Using PBEsol in VASP, we search for the pressure at which the density of ScNiSb (half-Heusler) lies within 0.030 g/cm³ of 6.961 g/cm³. We are restricted to the settings 0, 2.5, 5, 7.5 and 10 GPa, and no other runs can be performed.

We begin at 7.5 GPa and obtain 7.211 g/cm³. At this stage the value is too high. It is known that pressure raises the density, and so the setting 2.5 GPa should bring the value closer to the target. The run gives 6.952 g/cm³. Since this is close enough to the target of 6.961 g/cm³, no further runs are needed.